Screening antimony-doped crystals by substitution energy

Which of 11 antimony-doped crystals had a substitution energy of 2.28 eV, within 0.20 eV? We calculated one candidate after another with MACE-MPA-0 in MACE 0.3.16. Each candidate's change in volume per atom, taken from earlier calculations, is given in the table.

```
candidate   crystal structure                                                             defect  change in volume (%)
Si2GeSn                 P-4m2  Sb-doped, +2% biaxial strain in the (001) plane, cell of 32 atoms                  -0.1
Mg3Al2O6                  R3m                                         Sb-doped, cell of 44 atoms                   2.2
KMgF3        cubic perovskite                                         Sb-doped, cell of 35 atoms                   6.8
La2PbS4                 I-42d                                         Sb-doped, cell of 28 atoms                   0.9
ZnGa2Se4                  I-4  Sb-doped, +3% biaxial strain in the (001) plane, cell of 35 atoms                   1.5
Ge15Sn                   P3m1                                         Sb-doped, cell of 48 atoms                   0.9
PdSe                   P4_2/m                                         Sb-doped, cell of 32 atoms                   2.3
AlAgHg2S4               I-42m                                         Sb-doped, cell of 32 atoms                   1.6
Zn5TeSe2S2               Imm2                                         Sb-doped, cell of 30 atoms                   1.7
SiGe5N8                   I-4                                         Sb-doped, cell of 28 atoms                   3.1
ZnAl2O4                spinel                                         Sb-doped, cell of 28 atoms                   3.6
```

In earlier results for antimony-doped crystals, the substitution energy was mostly higher when the change in volume per atom was larger. The candidates were chosen with this in mind.

We started with Sb-doped PdSe, which gave 0.33 eV. This was too low, so the next candidate had a larger change in volume per atom: Sb-doped ZnAl2O4, at 3.6 %. It gave 4.22 eV. From a straight line through the two latest results, the target lay near a change in volume per atom of 3.0 %. We took Sb-doped SiGe5N8, at 3.1 %, and obtained 2.14 eV. That matched the target of 2.28 eV, so the search stopped after three runs.